**Tuning the density of HfSnPb2O6 (I4mm) by pressure**

HfSnPb2O6 (I4mm): which pressure gives a density of 9.65 g/cm³, to within 0.02 g/cm³? Calculations with PBEsol in GPAW should answer this. Calculations are limited to the settings 0, 2, 4 and 6 GPa.

Began at 4 GPa and got 9.89 g/cm³. As the value is too high and pressure raises the density, the search moves to 0 GPa. This gives 9.65 g/cm³. This is close enough to 9.65 g/cm³, so the search ends here, after two runs.